The aim here is to find the pressure at which the basal-plane thermal expansion coefficient at 300 K of PtSn (NiAs type) equals 8.38 ×10⁻⁶/K to within 0.10 ×10⁻⁶/K. The calculations use PBEsol as implemented in VASP. Calculations are available only at 0, 2, 4 and 6 GPa.

The initial run is made at 0 GPa and gives 10.40 ×10⁻⁶/K.

A value that is too high at the extreme setting of the range leaves only one direction open. The search continued with 2 GPa and obtained 9.34 ×10⁻⁶/K.

A linear estimate from the last two runs places the target near 3.8 GPa. The closest setting that can be used is 4 GPa, and it yields 8.44 ×10⁻⁶/K.

The value falls within the tolerance, which ends the search after three runs.